### TaNbMo3 (Cm): setting the uniaxial stress through the choice of strain along [010] under uniaxial stress

I searched for the strain along [010] under uniaxial stress that gives TaNbMo3 (Cm) a uniaxial stress of -3.6 GPa, accepting a deviation of 0.7 GPa. All runs used rev-vdW-DF2 with CP2K. Please keep in mind that only -2, -1, +1 and +2 % can be computed. Intermediate settings are not accessible.

At +2 %, the calculation gives 6.3 GPa.
Because more stretching needs more tensile stress, and the current value is too high, the appropriate next step is -1 %. The run there gives -3.4 GPa.
With the result inside the tolerance, the search stops at this point.